### Finding the biaxial strain in its plane that gives Zr2Hf2Se3S5 (single layer) the wanted mean nearest-neighbour distance

Using GPAW 26.7.0 with PBE, I looked for the biaxial strain in its plane at which the mean nearest-neighbour distance of Zr2Hf2Se3S5 (single layer) came to 2.587 Å, allowing a deviation of 0.002 Å. I was limited to runs at -1.5, 0, +1.5 and +3 %, so no intermediate settings were tried.

I started at +1.5 %, which gave 2.599 Å. The result so far was too high, and stretching a crystal usually moves its atoms apart. That pointed to -1.5 % as the next setting, which gave 2.577 Å. The last two runs, joined by a straight line, pointed to about -0.1 %. The closest setting I could use was 0 %, and it gave 2.588 Å. That was within the tolerance of the target, so the search stopped there.